The goal is a band gap of 0.641 eV for MoS2 (P6_3/mmc), with a tolerance of 0.010 eV. We vary the biaxial strain in the (0001) plane and calculate each case with LDA in SIESTA. The choice is restricted. Runs are possible at -1.5, 0, +1.5 and +3 %, and not at values in between.

Our first run is at 0 %. It yields 0.673 eV. The result is too high, but one point alone does not show the direction. A second run at -1.5 % gives 0.716 eV. A straight line through the last two runs reaches the target at about +1.1 %. The nearest available setting is +1.5 %, which gives 0.637 eV. That is close enough to 0.641 eV, and we can stop here.